The aim was to find the biaxial strain in the (0001) plane for which CaGa2 (P6_3/mmc) has a volume per atom of 20.401 Å³, to a tolerance of 0.040 Å³. Calculations were carried out with PBEsol in the unnamed plane-wave code. Runs are available at -1, 0, +1 and +2 % and at no other settings.

An initial calculation at −1 % returned 20.154 Å³.

The next setting, 0 %, was selected on physical grounds: the value so far was too low, and stretching a crystal usually gives it more volume. This run gave 20.412 Å³.

The result is within the tolerance, and no further runs were needed. In total the search took two runs.